### Search over thickness of a film with (0001) faces for a set electron affinity of LiNbO3 (R-3)

Question: at which thickness of a film with (0001) faces does the electron affinity of LiNbO3 (R-3) reach 3.122 eV, within 0.001 eV? Calculations with LDA in VASP are used to find out. Before these calculations, all structures had been relaxed using PBEsol. Runs can be done only at 4.7, 9.4, 14.2 and 18.9 Å.

At 18.9 Å the result is 3.125 eV.
Too high on the first run, which already used an extreme setting. The remaining choices all lie on one side. Trying 9.4 Å: 3.094 eV.
With the target bracketed by 9.4 Å and 18.9 Å, 14.2 Å is tried and gives 3.122 eV.
Target reached, and the search ends after three runs.